Calculations with HSE06@PBE in GPAW, performed for one candidate at a time, were used to find which of 11 sheets that contain selenium has an electron affinity of 4.4 eV, within 0.1 eV. All calculations were performed on structures relaxed beforehand with PBE+D3(BJ).

Earlier calculations provide the band gap for every candidate, as given below.

| candidate | form | band gap (eV) |
|---|---|---|
| HfSe2 | 5 layers | 1.1 |
| ZrHf2Se4S2 | 2 layers | 1.3 |
| ZrHfSeS3 | 2 layers | 1.6 |
| ZrSnSe3S | single layer | 1.6 |
| Ga3SeS2 | single layer | 3.1 |
| GeSn2Se6 | 3 layers | 0.9 |
| GaIn2Se3 | single layer | 2.3 |
| WSe2 | 3 layers | 1.5 |
| ZnSe | single layer | 3.4 |
| HfSn2Se6 | 2 layers | 0.9 |
| Sb2Se3 | 3 layers | 1.2 |

Among sheets that contain selenium, a larger band gap has mostly gone with a smaller electron affinity in earlier results. The search was guided by this relation.

Starting with Sb2Se3, we obtain an electron affinity of 4.0 eV.

The result falls short of the target. Moving to a smaller band gap, we calculated GeSn2Se6 (0.9 eV) and obtained 5.3 eV.

Following the linear estimate of about 1.1 eV for the band gap, the next candidate was HfSe2 (1.1 eV), which yields 4.8 eV.

With the results in hand and the search rule applied, the wanted crystal is expected to have a band gap between 1.1 eV and 1.2 eV. Among the candidates not yet tried, none lies in that range, and the search therefore ends here. The closest value was found for HfSe2, namely 4.8 eV.